**Search among crystals of 5 elements for a given band gap**

Target: a band gap of 3.11 eV, within 0.20 eV. Candidates: 12 crystals of 5 elements. Method: SCAN in GPAW 26.7.0, one candidate at a time. Before these calculations, all structures had been relaxed with r2SCAN.

Candidates and their known mean atomic mass:

| candidate | structure | mean atomic mass (u) |
|---|---|---|
| Sc2NbPb4BiO12 | Pmm2 | 70.6 |
| CuAgHgSnSe4 | I-4 | 100.8 |
| NaLi2TaSe3S | Cm | 60.8 |
| LaTaSiGeO8 | I-4m2 | 45.7 |
| TiNbAl2Co2Pt2 | Pmmm | 87.8 |
| LiLaZrHfO6 | I-4 | 51.2 |
| TaAlSiGeO8 | I-4m2 | 36.4 |
| CdCuAgSnSe4 | I-4 | 89.8 |
| TaNbW2C2N2 | Pmm2 | 86.7 |
| AlGa2BP2N2 | Pm | 33.4 |
| ScAl6Ga4InN12 | P1 | 32.0 |
| Al4NiCuRhRu | Pm | 54.3 |

For crystals of 5 elements, earlier results link the two properties. Those with a higher mean atomic mass mostly have a smaller band gap. The next candidate is chosen on this basis.

We start with CuAgHgSnSe4. It gives 0.00 eV. The result is below the target. Next is NaLi2TaSe3S, whose mean atomic mass is lower, at 60.8 u. It gives 3.01 eV. This crystal is the match. The search took two runs.